Question: for which pressure is the density of YNbO4 (P2_1) equal to 5.835 g/cm³, within 0.010 g/cm³? I settle it with calculations at the PBEsol level in Quantum ESPRESSO 7.5. For the calculations, I am limited to 0, 1.5, 3 and 6 GPa.

At 0 GPa I obtain 5.778 g/cm³. 3 GPa is the next setting I try, because the value is too low and pressure raises the density. It yields 5.905 g/cm³. A straight line through the last two runs reaches the target at about 1.3 GPa. The nearest available setting is 1.5 GPa, which gives 5.842 g/cm³. The result lies within the tolerance, and I end the search.